### Screening crystals that contain scandium for a target band gap

Calculations with HSE06 in VASP 6.6.1 were made, one candidate at a time, to find which of 13 crystals that contain scandium reached a band gap of 4.43 eV, within 0.20 eV. The crystal structures had been relaxed with PBEsol before these calculations were made. The following table lists the known mean atomic mass of each candidate.

```
candidate           mean atomic mass (u)
ScAl2N3 (Cm)                       23.49
YSc2In3N6 (C2/m)                   50.61
ScBiN2 (C2/m)                      70.49
ScAl2N3 (P3m1)                     23.49
ScInSi2O7 (C2/c)                   29.81
Sc2WN2O2 (P-6m2)                   47.68
ScN (WC type)                      29.48
La2ScAlO6 (P4/mmm)                 44.58
YScIn2N4 (R3m)                     52.44
MgScGaO4 (R3m)                     29.00
LiScTe4 (P2_1/c)                   93.72
Sc3AlN4 (P4/mmm)                   27.23
Mg2Sc2AlGaO8 (Pm)                  25.94
```

Among crystals that contain scandium, earlier results had shown that a higher mean atomic mass was mostly accompanied by a smaller band gap. I used this to choose the next candidate.

Starting with Mg2Sc2AlGaO8, the band gap was found to be 5.45 eV.

The value exceeded the target, and ScInSi2O7, whose mean atomic mass of 29.81 u was higher, was calculated next. It gave 5.46 eV.

The result for ScInSi2O7 moved away from the target, against the rule of thumb, which showed that the mean atomic mass was not all that mattered. The search was continued. As the result lay above the target, La2ScAlO6 was taken next for its higher mean atomic mass of 44.58 u, and it gave 4.37 eV.

After three runs, La2ScAlO6 was found to meet the target with 4.37 eV.